The task is to find the pressure at which GaAlSb2 (P-4m2) has a minimum optical phonon frequency of 58.2 cm⁻¹, to within 0.5 cm⁻¹, using calculations with PBE in VASP. The set of possible settings is fixed: runs can be made at 0, 1, 2 and 4 GPa, but not at any other value.

Our first run is at 0 GPa, and it comes out at 60.2 cm⁻¹. Since the first run already sat at an end of the range and came out too high, the search can only move the other way. 2 GPa gives 55.5 cm⁻¹. A linear estimate from the last two runs puts the target at roughly 0.9 GPa. The nearest setting available is 1 GPa, which gives 58.2 cm⁻¹. This meets the target of 58.2 cm⁻¹ within the tolerance, and the search is complete.